Problem: which of 10 crystals that contain zirconium has a band gap of 4.6 eV, within 0.1 eV? We calculate the band gap one candidate at a time, with TPSS in VASP. All crystal structures had been optimized with PBEsol before the calculations. The following table lists the mean atomic mass of each candidate, which is known beforehand.

```
candidate,structure,mean atomic mass (u)
ZrFe6SiGe5,P-6m2,62.9
Zr2HfSi3N8,P1,39.8
ZrS2,Fd-3m,51.8
Zr2GeSnO8,Cmm2,41.8
Ba2ZrTiO6,Amm2,51.0
BaZrB2O6,R-3,34.6
Ba3ZrSn2O9,P4/mmm,59.0
Ba3ZrTi2O9,P4mm,49.5
Zr2HfC2N,P3m1,66.5
ZrHf2MoN4,P-6m2,75.0
```

Among crystals that contain zirconium, a higher mean atomic mass mostly goes with a smaller band gap. This is known from earlier results. It helps us choose the next candidate.

First we take Ba3ZrTi2O9. Its band gap is 1.9 eV.

The result falls short of the target. The next candidate should have a lower mean atomic mass. We take BaZrB2O6, whose mean atomic mass is 34.6 u, and obtain 4.6 eV.

This lies within the tolerance. The search therefore stops at this crystal.